Which pressure gives Si2GeCO8 (P3) the band gap we want

For Si2GeCO8 (P3), I look for the pressure at which the band gap comes to 5.028 eV, within 0.020 eV, using r2SCAN in VASP. The structures come from an earlier relaxation with PBE, not with the method used here. I can run the calculations at 0, 5, 10 and 15 GPa and at no other settings.

The first run, at 0 GPa, gives 4.645 eV.

A value below the target came from the very first run, which used an extreme setting. Only the settings on the opposite side are left, and 10 GPa is tried next, giving 5.042 eV.

This lies within the tolerance, so I stop the search.

By interpolation between the runs, the value would be exactly 5.028 eV at about 9.65 GPa.